Screening crystals of three elements by Young's modulus

Task: among 14 crystals of three elements, find one with a Young's modulus of 105.0 GPa, within 8.0 GPa. I compute one candidate at a time, using MACE-MPA-0 in MACE 0.3.16.

I start from the volumes per atom calculated earlier for each candidate.

| candidate | volume per atom (Å³) |
|---|---|
| Zn3Ni3Sn2 (Pmm2) | 14.93 |
| Ge4TeSe3 (R3m) | 25.05 |
| ZrVSi2 (Pmc2_1) | 15.76 |
| In3Cu3Sb2 (Pmm2) | 22.93 |
| Al5Sb4As (I-4) | 28.43 |
| Li2LuMg (Heusler) | 22.24 |
| MnPt3O8 (C2/m) | 11.14 |
| Pb5Se3S2 (C2/m) | 29.04 |
| Mn2Ni3Pt3 (Pmmm) | 13.46 |
| MnSnN2 (C2/m) | 12.01 |
| Ni2SiGe (P2_1/c) | 12.89 |
| MgTi2Ga (I-4m2) | 17.48 |
| TiNb4N5 (I4/mmm) | 10.70 |
| Mg6Se5S (C2/m) | 20.29 |

Among crystals of three elements, a larger volume per atom has mostly gone with a lower Young's modulus in earlier results. This guides my choice. I start with Ni2SiGe. Its Young's modulus comes out at 166.6 GPa. That is above the target. Next is ZrVSi2, with a larger volume per atom of 15.76 Å³. Result: 207.2 GPa. Against expectation, ZrVSi2 ends up further from the target. Other things besides the volume per atom matter. I carry on. Since the result is too high, the next candidate has a larger volume per atom. This is In3Cu3Sb2, with 22.93 Å³. Its result: 34.0 GPa. Linear estimate: the target lies near a volume per atom of 19.99 Å³. The closest remaining candidate is Mg6Se5S (20.29 Å³), which gives 104.5 GPa. This crystal fits, which ends the search.